# Finding the shear strain between [110] and [001] at which Hf4Co7Ge6 (Im-3m) reaches a target mean nearest-neighbour distance

At which shear strain between [110] and [001] does the mean nearest-neighbour distance of Hf4Co7Ge6 (Im-3m) reach 2.4585 Å, within 0.0010 Å? We answer this with PBEsol calculations in Quantum ESPRESSO. We can only run the calculation at 0, +1.5, +3 and +4.5 %. No other settings are available.

We begin with +1.5 % and obtain 2.4680 Å.

We are above the target. To find the direction, we also run at +3 %. This gives 2.4582 Å.

That is within the tolerance, so the search stops here.

An interpolation between the runs puts exactly 2.4585 Å at about +2.95 %.